Here we search for the pressure that gives NbInO4 (P-4m2) a lattice parameter a of 3.4792 Å, within 0.0010 Å, using PBEsol in VASP 6.6.1. Keep in mind that runs can be done at 0, 2, 4 and 6 GPa and nowhere in between.

At 0 GPa, the first result is 3.5045 Å. So far the result is too high. We know that pressure usually shortens the lattice parameters, so we move to 2 GPa and get 3.4958 Å. A straight line through the last two runs reaches the target at about 5.8 GPa. The nearest available setting is 6 GPa, which gives 3.4796 Å. That is close enough to 3.4792 Å, so we stop.